## Which of the crystals that contain lanthanum has the bulk modulus I was after

I wanted to find, among 10 crystals that contain lanthanum, one with a bulk modulus of 62.98 GPa give or take 2.00 GPa. Each candidate was calculated in turn with PET-OMAD-S in UPET 0.3.1.

The table below lists the mean nearest-neighbour distance of every candidate, as known from earlier calculations.

```
candidate	structure	mean nearest-neighbour distance (Å)
La3GeI5	P-1	3.025
LaAlSi	I4_1md	2.698
La4Se3S	Pm-3m	2.991
LaZn3Si2	P6/mmm	2.656
Li3LaAg4	Im-3m	2.950
LaAgPb5	P4/mmm	3.133
La3ScP4	Pm-3m	2.929
LaAg	CsCl type	3.261
La2PSe	P4/mmm	2.998
La2ZnAgSb4	P-4m2	3.014
```

Among crystals that contain lanthanum, a larger mean nearest-neighbour distance has mostly gone with a lower bulk modulus in earlier results. I relied on that when picking candidates.

The first run, on La3GeI5, gives 14.40 GPa.

That is too low. The next candidate has a smaller mean nearest-neighbour distance. It is LaZn3Si2, at 2.656 Å, and it gives 79.30 GPa.

Fitting a straight line to the last two results, the target should be at a mean nearest-neighbour distance of roughly 2.749 Å. The closest remaining candidate is LaAlSi (2.698 Å), which gives 79.16 GPa.

With the value too high, the next candidate is La3ScP4, with a larger mean nearest-neighbour distance (2.929 Å). It yields 63.30 GPa.

That matches 62.98 GPa, so this is the crystal I was after, found in four runs.